Using PBE+D3(BJ) in VASP, we calculate the mean nearest-neighbour distance of Sc2TeSe2 (R3m) at several values of the biaxial strain in the (0001) plane until it reaches 2.7233 Å, within 0.0006 Å. Here the available settings are -1.5, -1, -0.5 and 0 %, and results exist for no others.

A first calculation at 0 % yields 2.7274 Å.

The result up to now is too high. It is known that stretching a crystal usually moves its atoms apart, so the setting should be changed in that sense, and we therefore try −0.5 %, obtaining 2.7235 Å. With this result inside the tolerance, the search is finished.